**Matching a wanted mean nearest-neighbour distance among crystals of space group Amm2**

Here the question is which crystal among 14 crystals of space group Amm2 reaches a mean nearest-neighbour distance of 2.994 Å, within 0.040 Å. We calculate the mean nearest-neighbour distance candidate by candidate with PBEsol in VASP. To guide the choice, the table below lists the mean atomic mass of each candidate, which is already known.

| candidate | mean atomic mass (u) |
|---|---|
| CdHgTeSe | 130 |
| NbAlSn2O6 | 45 |
| Hf3Ti5N4 | 69 |
| Si14GeSn | 37 |
| MnWB2 | 65 |
| In2AgAuSn | 131 |
| Fe5Co2NiPd2 | 67 |
| TiCo4Ir2W | 106 |
| Al4Sb3As | 69 |
| ZrSnPb2O6 | 72 |
| In2Ag7Au2Sn | 125 |
| Co5Pd | 67 |
| Al3InAs4 | 62 |
| YCdSn2 | 110 |

Earlier results for crystals of space group Amm2 show that those with a higher mean atomic mass mostly have a larger mean nearest-neighbour distance, and we use this to guide the choice of candidates.

We start with CdHgTeSe, whose mean nearest-neighbour distance comes out as 2.745 Å.

Since we are below the target, the next candidate should have a higher mean atomic mass. We choose In2AgAuSn, whose mean atomic mass is 131 u, and get 2.979 Å.

That makes this crystal the one sought, and no further candidates need to be checked.